Using PBEsol in VASP 6.6.1, we look for the thickness of a film with (010) faces at which Hg2SeS (Cm) has a band gap of 0.894 eV, give or take 0.040 eV. We can only run the calculation at 4.3, 6.4, 8.5 and 10.6 Å.

The first run, at 6.4 Å, gives 1.190 eV. This is above the target, and one point is not enough to show which way to move. A second run at 4.3 Å gives 1.458 eV. Since the last step made things worse, the next run is on the other side, at 8.5 Å, and it gives 0.899 eV. That is inside the tolerance for a target of 0.894 eV, so we stop after three runs.